Among 10 crystals that contain arsenic, the task is to find a crystal whose minimum direct gap is 1.020 eV to within 0.080 eV. The minimum direct gap is calculated with PBEsol, in Quantum ESPRESSO, candidate by candidate.

For each candidate, the volume per atom from earlier calculations is as follows.

| candidate | structure | volume per atom (Å³) |
|---|---|---|
| Na3AsS3 | R3c | 21.652 |
| ZrCoAs | half-Heusler | 15.990 |
| Ag3AsS3 | R3c | 20.458 |
| GaInAsP | I2_12_12_1 | 23.908 |
| Ca3SbAs | Pm-3m | 31.757 |
| Al4AsP3 | P3m1 | 21.013 |
| Na2MgZnAs2 | P-4m2 | 21.120 |
| Y2AsPO8 | I-4m2 | 12.555 |
| VZn2AsO7 | C2/m | 11.977 |
| Mg2SiSnAs4 | I-4 | 25.386 |

Among crystals that contain arsenic, a larger volume per atom has mostly gone with a smaller minimum direct gap in earlier results. The choice follows this.

Candidate one is Ag3AsS3: 1.373 eV.

As the value is above the target, Na3AsS3 is chosen next for its larger volume per atom of 21.652 Å³. It yields 2.289 eV.

The rule of thumb fails for Na3AsS3, whose result lies further from the target. The volume per atom is not the only factor. The search goes on. As the value is above the target, Mg2SiSnAs4 is chosen next for its larger volume per atom of 25.386 Å³. It yields 1.031 eV.

This crystal is the one sought, and the search ends.